Tuning the strain normal to the plane of LiZnC12 (P6/mmm) through the biaxial strain in the (11-20) plane

For LiZnC12 (P6/mmm), we search for the biaxial strain in the (11-20) plane that gives a strain normal to the plane of 0.27 %, within 0.03 %, using PBE as implemented in the unnamed code. We compute this quantity only at -1.6, -0.8, +0.8 and +1.6 %.

Starting at +0.8 %, we obtain a value of -0.14 %.
With the current value too low, we turn to -0.8 %, because a crystal that is stretched in a plane usually gets thinner across it. This run yields 0.14 %.
A straight line through the last two runs reaches the target at about -1.54 %. The nearest available setting, -1.6 %, gives 0.26 %.
This result lies within the tolerance, and the search ends.

The following table collects every run in the order we carried it out.

| strain (%) | normal strain (%) |
|---|---|
| 0.8 | -0.14 |
| -0.8 | 0.14 |
| -1.6 | 0.26 |